The target is a density of 4.9 g/cm³, with a tolerance of 0.2 g/cm³. We compute candidates from 12 crystals of space group P6/mmm that contain titanium one after the other, using PBEsol in Quantum ESPRESSO.

The following table gives the known mean atomic mass of each candidate:

| candidate | mean atomic mass (u) |
|---|---|
| MgTi3B8 | 21 |
| TiC2 | 24 |
| BaTiIr6Si4 | 121 |
| ZrTi2 | 62 |
| TiCo6Ge6 | 64 |
| TiGa2 | 62 |
| Mg3TiB8 | 17 |
| TiCo6Si6 | 44 |
| TiTaB4 | 45 |
| TiB2 | 23 |
| TiP2 | 37 |
| TiGe2 | 64 |

The choice follows a trend seen in earlier results for crystals of space group P6/mmm that contain titanium. Those with a higher mean atomic mass mostly also have a higher density. We start with Mg3TiB8. The calculation gives 3.1 g/cm³. To raise the result, we pick TiP2, whose mean atomic mass is higher at 37 u. The calculation gives 4.3 g/cm³. From a linear estimate through the last two points, the target lies at a mean atomic mass of about 47 u. TiTaB4, at 45 u, comes closest and returns 8.7 g/cm³. A straight line through the two latest results points to a mean atomic mass near 38 u. Of the candidates left, TiCo6Si6 (44 u) fits best. It gives 6.4 g/cm³. The search ends here without a match. The results so far and the search rule place the wanted mean atomic mass between 37 u and 44 u, but none of the untried candidates falls in that range. The closest value comes from TiP2, at 4.3 g/cm³.